## Screening crystals that contain aluminium by band gap

Among 12 crystals that contain aluminium, find one with a band gap of 0.5 eV to within 0.1 eV. Each candidate needs its own PBE calculation in VASP. Earlier calculations give the volume per atom of each candidate. They are listed below.

```
candidate      structure  volume per atom (Å³)
LiTi2AlO6         P4/mmm                 11.12
Al2BiSb              R3m                 31.82
Al4AsP3               Cm                 21.49
Nb2Al5Ga            C222                 15.95
MnAlRu6           P4/mmm                 13.66
Al2GaSb2N           Imm2                 22.33
Zn2Al2O5        P6_3/mmc                 10.56
Al3Ga3CoNiPt2         Pm                 15.25
Al2O3             I4/mmm                 12.14
AlInB2N4              Pm                 10.48
La2AlPt4Si2Ge       P4mm                 19.15
Al2In2CdHgO8          Pm                 12.83
```

Among crystals that contain aluminium, a larger volume per atom mostly goes with a smaller band gap. We use this to choose the next candidate. Our first choice is Nb2Al5Ga. The calculation gives 0.0 eV. A smaller volume per atom should bring the value up. So we try MnAlRu6, at 13.66 Å³. The result is 0.0 eV. The result is below the target. We move to LiTi2AlO6, with a smaller volume per atom of 11.12 Å³. Its result is 0.7 eV. A straight line through the last two results puts the target at a volume per atom of about 11.85 Å³. Of the candidates left, Al2O3 comes nearest, at 12.14 Å³, and it gave 4.3 eV. This goes the wrong way. Al2O3 breaks the rule of thumb, which shows that the volume per atom alone does not decide. The search continues. A larger volume per atom should bring the value down. So we try Al2In2CdHgO8, at 12.83 Å³. The result is 0.5 eV. Al2In2CdHgO8 meets the target with 0.5 eV. The search took five runs.